Candidates are 11 films with (010) faces that contain nitrogen. Want ionisation energy at 4.0 eV, within 0.1 eV. HSE06 in VASP 6.6.1, one at a time. Note on geometry. Relaxed earlier with PBEsol, a different method.

The table lists the band gap for each candidate. These values come from earlier calculations.

| candidate | crystal structure | film | band gap (eV) |
|---|---|---|---|
| Lu3InN4(010) | C2/m | 8.3 Å | 1.3 |
| Si2N2O(010) | Cmc2_1 | 11.0 Å | 4.6 |
| AlBN2(010) | Pmc2_1 | 5.0 Å | 3.0 |
| Al2In2PN3(010) | Cm | 3.5 Å | 3.0 |
| Zn2NCl(010) | Pna2_1 | 10.9 Å | 3.4 |
| ScInN2(010) | C2/m | 8.1 Å | 0.6 |
| YSc2AlN4(010) | Cm | 6.3 Å | 2.5 |
| ScAlN2(010) | C2/m | 7.6 Å | 1.8 |
| TiSiN2O(010) | Cc | 5.8 Å | 3.1 |
| ZnGeN2(010) | Pna2_1 | 6.4 Å | 2.8 |
| YScIn2N4(010) | – | 9 Å, Y at the surface | 2.3 |

Earlier results on films with (010) faces that contain nitrogen: band gap and ionisation energy mostly rise together. A larger band gap usually means a higher ionisation energy. This guides which candidate to try. Run 1 is Si2N2O(010). Its ionisation energy comes out at 7.5 eV. Over target, so smaller band gap next. Candidate ScAlN2(010), band gap 1.8 eV. Result: 4.4 eV. Linear estimate: band gap near 1.4 eV. Nearest remaining candidate is Lu3InN4(010), at 1.3 eV. Got 4.0 eV. This is the crystal we were looking for. The search ends.